**Finding the pressure that gives KI (NiAs type) a set band gap**

At which pressure would the band gap of KI (NiAs type) come to 4.043 eV, within 0.020 eV? We answered this with PBE runs in VASP 6.6.1. The available runs covered 0, 1, 2 and 3 GPa and no other settings.

The first run, at 0 GPa, gave 3.771 eV.
Because the first run, at an extreme setting, already gave a value that was too low, the search could only move in one direction. 2 GPa came next and gave 4.050 eV.
This was within the tolerance, and the search ended after two runs.
Interpolated between the runs, 4.043 eV itself corresponded to about 1.95 GPa.